**Films that contain arsenic and the search for a wanted ionisation energy**

This section searches 10 films that contain arsenic for an ionisation energy of 5.137 eV, with a tolerance of 0.030 eV. We compute the ionisation energy of one candidate after another with PBE in VASP. The table below lists the band gap for every candidate, taken from earlier calculations.

```json
[
  {"candidate": "Al2GaAsP2(010)", "crystal structure": "Imm2", "film": "17.8 Å", "band gap (eV)": 1.01},
  {"candidate": "TlAs(110)", "crystal structure": "zinc blende", "film": "6.7 Å", "band gap (eV)": 0.23},
  {"candidate": "Ga5Sb2As3(100)", "crystal structure": "C2", "film": "18.8 Å", "band gap (eV)": 0.67},
  {"candidate": "AlGa3Sb2As2(11-20)", "crystal structure": "P3m1", "film": "4.2 Å", "band gap (eV)": 1.57},
  {"candidate": "LiGaAsI(11-20)", "crystal structure": "R3m", "film": "10.4 Å", "band gap (eV)": 1.04},
  {"candidate": "AlIn4As5(010)", "crystal structure": "Cm", "film": "6.5 Å", "band gap (eV)": 0.51},
  {"candidate": "Al2AsP(11-20)", "crystal structure": "R3m", "film": "13.9 Å", "band gap (eV)": 0.93},
  {"candidate": "Ga5AsP4(010)", "crystal structure": "Cm", "film": "7.9 Å", "band gap (eV)": 1.24},
  {"candidate": "GaAlAs2(11-20)", "crystal structure": "R3m", "film": "10.2 Å", "band gap (eV)": 0.83},
  {"candidate": "Al4Sb2AsP(11-20)", "crystal structure": "R3m", "film": "4.2 Å", "band gap (eV)": 1.73}
]
```

The choice of candidates draws on earlier results for films that contain arsenic: within this group, a higher ionisation energy mostly accompanies a larger band gap.

The search starts with Al2AsP(11-20). Its ionisation energy is 5.453 eV. The value lies above the target. We therefore choose AlIn4As5(010), with a smaller band gap of 0.51 eV, and obtain 5.001 eV. From a linear estimate through the last two points, the target requires a band gap near 0.64 eV. The nearest remaining candidate is Ga5Sb2As3(100), at 0.67 eV, which gives 4.325 eV. Against the rule of thumb, the result for Ga5Sb2As3(100) moves away from the target. The band gap is thus only part of the picture, and we go on. We are below the target and move to GaAlAs2(11-20), whose band gap of 0.83 eV is larger. This gives 5.127 eV. The result meets the target of 5.137 eV, so this crystal is the one sought.